**Finding the biaxial strain in the (111) plane that gives BP (zinc blende) a chosen isotopically pure lattice thermal conductivity at 300 K**

At what biaxial strain in the (111) plane does the isotopically pure lattice thermal conductivity at 300 K of BP (zinc blende) come to 569.7 W/(m K), give or take 10.0 W/(m K)? This search answers the question with PBEsol calculations run in VASP. Runs are available at -4.5, -3, -1.5 and 0 % and at no other settings.

A first calculation at -3 % returns 755.3 W/(m K).

The value lies above the target. One point does not show the direction of change, so we try 0 % next and get 571.6 W/(m K).

With this result inside the tolerance, we stop after two runs.